The aim is to find the biaxial strain in the (10-10) plane that brings the volume per atom of CdS (wurtzite) to 25.045 Å³, within a tolerance of 0.030 Å³. The calculations are carried out with PBEsol in GPAW 26.7.0. It should be recorded that runs were possible at -1, 0, +1 and +2 % and at no other settings.

The first run, at 0 %, gave 24.611 Å³.
Given that stretching a crystal usually gives it more volume, a value that is too low indicates on which side the next setting should lie. Accordingly, +1 % was chosen and gave 24.822 Å³.
According to a linear estimate based on the last two runs, the target lies at about +2.1 %. The nearest possible setting is +2 %, and it gave 25.031 Å³.
The result agrees with the target of 25.045 Å³ within the tolerance, so no further runs are needed. The search took three runs.